### Which share of Ge replaced by Sn gives SiGe (P-6m2) the mean nearest-neighbour distance we want?

For SiGe (P-6m2), which share of Ge replaced by Sn gives a mean nearest-neighbour distance of 2.394 Å, within 0.004 Å? I find out by running r2SCAN calculations in the unnamed plane-wave code. You can choose among 0, 16.7, 50, 83.3 and 100 %, since these are the settings at which runs can be done.

The first calculation is at 83.3 %. It gives 2.470 Å. Since the result is too high and one run shows no direction, I add a run at 50 %. It gives 2.435 Å. According to a linear estimate from the last two runs, about 11 % should hit the target. The nearest available choice is 16.7 %. It yields 2.400 Å. Still not far enough, although the direction is right. The run at 0 % gives 2.382 Å. The search ends without a match. The target of 2.394 Å lies between the results for 0 % and 16.7 %, which are neighbours, yet both miss the tolerance. I report 16.7 % as the closest, with 2.400 Å. Interpolating linearly between the two gives about 11 %.

Here are all of these runs in one table, in the order I carried them out.

| share replaced (%) | mean nearest-neighbour distance (Å) |
|---|---|
| 83.3 | 2.470 |
| 50 | 2.435 |
| 16.7 | 2.400 |
| 0 | 2.382 |